# Finding a target mean nearest-neighbour distance among crystals that contain tin

The target is a mean nearest-neighbour distance of 2.375 Å, with a tolerance of 0.040 Å. The candidates are 13 crystals that contain tin. The mean nearest-neighbour distance comes from r2SCAN calculations in the unnamed plane-wave code, one crystal at a time.

Each candidate is listed below with its mean atomic mass, which is already known.

| candidate | mean atomic mass (u) |
|---|---|
| GeSnO4 (P2/c) | 42.56 |
| Ge5SnN8 (Pm) | 42.42 |
| ScHfSn (P4/nmm) | 114.05 |
| SiGe2SnO8 (Immm) | 35.00 |
| Zr2NiPdSn2 (P-4m2) | 97.50 |
| FeRu2Sn (Heusler) | 94.17 |
| Ta3Sn (Pm-3n) | 165.39 |
| SnSiO4 (P6_3mc) | 35.13 |
| Mg2TiSnO6 (Pmm2) | 31.12 |
| Si4Ge3Sn (P-43m) | 56.12 |
| ZnSnN2 (Pna2_1) | 53.03 |
| Ge3Sn3P8 (R3) | 58.70 |
| PtSn (P6/mmm) | 156.90 |

The choice is guided by earlier results for crystals that contain tin. In these, a higher mean atomic mass mostly comes with a larger mean nearest-neighbour distance.

1. The search starts with Ge5SnN8. The result is 1.847 Å.
2. This is too low. A crystal with a higher mean atomic mass is next: Zr2NiPdSn2, with 97.50 u. It gives 2.678 Å.
3. Too high. Ge3Sn3P8 is chosen next for its lower mean atomic mass of 58.70 u. The result is 2.395 Å.

That is close enough to 2.375 Å. This crystal is the one looked for.